Using PBE in VASP, we look for the biaxial strain in the (0001) plane that brings the volume per atom of TbTe (WC type) to 30.48 Å³, allowing a tolerance of 0.07 Å³. It should be kept in mind that the calculations were restricted to -3, -2, -1 and 0 %.

The search opens with a run at 0 %, which gives 31.44 Å³. The current value is too high, and the physics offers a clear guide here: stretching a crystal usually gives it more volume. Following this, the search turns to −2 %, where the value is 30.51 Å³. The value falls within the tolerance, and the search stops here, having used two runs.